This entry searches 12 crystals that contain aluminium for one whose refractive index is 2.709 to within 0.060. Candidates are calculated one after another with PBEsol, using VASP 6.6.1. Values of the minimum direct gap from earlier calculations are available for all candidates and are shown below.

\begin{tabular}{lrr}
\hline
candidate & structure & minimum direct gap (eV) \\
\hline
CsAlC2O6 & R-3 & 4.788 \\
LaYAl2O6 & Imm2 & 4.104 \\
LiAlO2 & Pna2\_1 & 5.133 \\
NbAlO4 & I-4m2 & 1.859 \\
GaAl3N4 & P3m1 & 3.285 \\
AlGa2P3 & Imm2 & 1.859 \\
Na2AlH4ClO4 & P4/nmm & 4.473 \\
AlAgS2 & I-42d & 1.832 \\
MgZnAl4S8 & F-43m & 2.436 \\
YAl2GaN4 & C2/m & 1.953 \\
Al3BN4 & P-43m & 3.240 \\
LiHfAlPd & F-43m & 1.328 \\
\hline
\end{tabular}

For crystals that contain aluminium, earlier calculations indicate that where the minimum direct gap is larger, the refractive index is mostly lower. This trend steers the search. Starting with LaYAl2O6, the calculation gives 2.120. The value is too low, which points to a smaller minimum direct gap. The next choice, Al3BN4 at 3.240 eV, yields 2.211. To bring the result up, a crystal with a smaller minimum direct gap is needed, and YAl2GaN4, with a minimum direct gap of 1.953 eV, gives 2.771. Since the result lies above the target, the next candidate should have a larger minimum direct gap. The crystal MgZnAl4S8, with 2.436 eV, gives 2.471. The search ends here without a match. Taken together, the results so far and the rule that guided the search place the minimum direct gap of the wanted crystal between 1.953 eV and 2.436 eV, yet none of the untried candidates falls in that range. The closest value found was that of YAl2GaN4, at 2.771.